To find the biaxial strain in the (11-20) plane giving FeBC (P6_3mc) a density of 5.65 g/cm³ (tolerance 0.01 g/cm³), a series of PET-OMat-S calculations was carried out in UPET 0.3.1. The settings open to calculation are limited to -1, -0.5, 0, +0.5 and +1 %.

Starting at +1 %, the result is 5.51 g/cm³.

At this stage the result is too low. It is known that stretching a crystal usually lowers its density, so the search moved to 0 %, which gave 5.60 g/cm³.

A straight line through the last two runs reaches the target at about -0.56 %. The nearest available setting is -0.5 %, which gives 5.65 g/cm³.

This meets the target within the tolerance, so the search is complete after three runs.